We want to know at which strain along [001] under uniaxial stress the minimum direct gap of SrSnO3 (cubic perovskite) comes to 3.36 eV, give or take 0.02 eV. The calculations were done with HSE06@PBE in GPAW. The crystal structures were relaxed beforehand with a different method, PBE. Keep in mind that we can run it at -2, -1, 0, +1 and +2 %, and at no other setting.

The first run, at +2 %, gave 3.28 eV. Next comes +1 %, with a result of 3.37 eV. The reason for this choice is that the first run, at an end of the available settings, gave a value that was too low, which leaves only one side open. This result is close enough to 3.36 eV, so no further runs are needed. The search took two runs in total. Between the runs, an interpolation puts exactly 3.36 eV at about +1.11 %.